Tuning the volume per atom of WO3 (Cmcm) through the strain along [001] under uniaxial stress

Using PBE in VASP 6.6.1, we seek the strain along [001] under uniaxial stress for which the volume per atom of WO3 (Cmcm) comes to 14.52 Å³, allowing a tolerance of 0.01 Å³. Runs were possible at 0, +1.2, +2.4 and +3.6 % and at no other settings, which limits the question to these points.

We begin at 0 %, which yields 14.38 Å³. The value so far was too low. Because stretching a crystal usually gives it more volume, the next run used +1.2 %, which gave 14.44 Å³. From the last two runs, a linear estimate puts the target at roughly +2.8 %. At +2.4 %, the closest setting available, the result is 14.52 Å³. This meets the target of 14.52 Å³ within the tolerance, and the search stops.